Tuning the lattice parameter c of Li3Ag3Sn2 (Pmm2) by share of Li replaced by Cd

The task is to locate the share of Li replaced by Cd for which the lattice parameter c of Li3Ag3Sn2 (Pmm2) equals 5.56 Å, with a tolerance of 0.10 Å. All runs use PBE in VASP 6.6.1. Runs can be carried out at 0, 16.7, 50, 83.3 and 100 %, and at no other settings.

At 50 %, the initial calculation yields 5.33 Å.
This is below the target, and a single run does not show in which direction to move, so a second run is made at 100 %. It gives 6.09 Å.
The runs at 50 % and 100 % fall on either side of the target. A run at 83.3 %, between them, gives 5.86 Å.
The target 5.56 Å falls between the results for 50 % and 83.3 %, which are adjacent settings. Both miss the tolerance. Closest: 50 %, at 5.33 Å. A straight line between the two results crosses the target near 64 %.